## Biaxial strain in the (100) plane required for a target density of LaLuTa2O8 (C2)

The biaxial strain in the (100) plane is sought at which LaLuTa2O8 (C2) has a density of 9.072 g/cm³ within 0.020 g/cm³. Each run is a PBEsol calculation in GPAW 26.7.0. Settings other than -3.6, -2.4, -1.2 and 0 % are not available.

First run: -1.2 %, with 8.929 g/cm³.
Because stretching a crystal usually lowers its density, a value that is too low calls for a move to -2.4 %. That setting gives 9.064 g/cm³.
The result is within the tolerance, so the search stops here, after two runs.